Using PET-OMat-S in UPET, we searched for the biaxial strain in the (001) plane that brings the mean nearest-neighbour distance of AlCu3 (Pmmn) to 2.5033 Å, with a tolerance of 0.0040 Å. The calculations could only be carried out at -3, -2, -1 and 0 %, so the answer has to be read from these settings.

A first run at 0 % yielded 2.5762 Å. Since stretching a crystal usually moves its atoms apart, and the value found so far was too high, the search shifted to −2 %, where the result was 2.5275 Å. Drawing a straight line through the two most recent results puts the target near −3.0 %. We therefore chose −3 %, which is as close as the settings allow, and found 2.5019 Å. This lies within the tolerance, so the search ended here after three runs.

The runs discussed in this report are summarised below, arranged in the order in which they were performed.

```json
[
  {"strain (%)": 0, "mean nearest-neighbour distance (Å)": 2.5762},
  {"strain (%)": -2, "mean nearest-neighbour distance (Å)": 2.5275},
  {"strain (%)": -3, "mean nearest-neighbour distance (Å)": 2.5019}
]
```